Among 10 crystals of two elements, one with a volume per atom of 49.90 Å³, within 1.00 Å³, is sought. Candidates are calculated one at a time with r2SCAN+D4 in VASP. For all candidates the mean atomic mass is known beforehand:

\begin{tabular}{lr}
\hline
candidate & mean atomic mass (u) \\
\hline
Al3Cu (C2/m) & 36.1 \\
NaI (I4\_1/amd) & 74.9 \\
InN (zinc blende) & 64.4 \\
Li2Se (antifluorite) & 31.0 \\
TeI2 (rutile) & 127.1 \\
SiO2 (P3\_121) & 20.0 \\
AlSb (zinc blende) & 74.4 \\
Cu2O (antifluorite) & 47.7 \\
AlN (wurtzite) & 20.5 \\
MgTe (R-3m) & 76.0 \\
\hline
\end{tabular}

Among crystals of two elements, a higher mean atomic mass mostly goes with a larger volume per atom, according to earlier results. The search uses this.

For InN, the first candidate, the volume per atom is 15.54 Å³. The value is too low, so TeI2 is tried next for its higher mean atomic mass of 127.1 u. It gives 49.79 Å³. This crystal is the one looked for, found after two runs.